**Searching crystals of two elements for a chosen shear modulus**

One by one, 14 crystals of two elements are calculated with RPBE in GPAW 26.7.0, with the goal of finding a shear modulus of 92.13 GPa within 4.00 GPa. Earlier calculations provide the volume per atom for all of the candidates, summarised in the table that follows.

| candidate | volume per atom (Å³) |
|---|---|
| LaBi (rock salt) | 38.04 |
| ScN (rock salt) | 11.68 |
| SiGe (P-6m2) | 22.55 |
| HfPt (CsCl type) | 18.88 |
| GaP (rock salt) | 17.70 |
| ScGa (CsCl type) | 19.51 |
| ScRu (CsCl type) | 16.96 |
| NiSi2 (fluorite) | 13.76 |
| Si3As4 (P-43m) | 22.76 |
| GeO2 (rutile) | 9.99 |
| SiSn (zinc blende) | 28.59 |
| InN (rock salt) | 13.25 |
| HfRu (CsCl type) | 17.44 |
| AlP (rock salt) | 16.62 |

Among crystals of two elements, a larger volume per atom has mostly gone together with a lower shear modulus in earlier results, and the search makes use of this.

The first candidate is GaP, and its shear modulus comes out as 29.87 GPa. Being below the target, this result leads us to GeO2, which has a smaller volume per atom of 9.99 Å³. The calculation returns 120.55 GPa. From a linear estimate based on the last two results, the target should lie at a volume per atom near 12.41 Å³. The nearest remaining candidate, ScN at 11.68 Å³, gives 151.53 GPa. For ScN, the value moved the wrong way despite its volume per atom, which shows that other factors play a part. The search goes on. As the value is too high, the next candidate should have a larger volume per atom. For HfRu, with 17.44 Å³, the calculation gives 93.55 GPa. Since this result falls within the tolerance, this is the crystal that was sought, found after four runs.